Using GPAW with HSE06@PBE, I determine at which biaxial strain in the (0001) plane the band gap of K2NaCl3 (P-3m1) is 6.323 eV, to within 0.008 eV. All structures used here had first been relaxed with PBE. The set of settings I can compute is fixed to -2.4, -1.2, 0, +1.2 and +2.4 %, and no other setting can be checked.

At 0 %, the first calculation yields 6.253 eV.

Too low so far. Since a single point does not tell me the direction, I run at -1.2 % as well and obtain 6.305 eV.

The value moved toward the target without reaching it, so I continue to -2.4 %. It gives 6.324 eV.

This is close enough to 6.323 eV, so no further run is needed.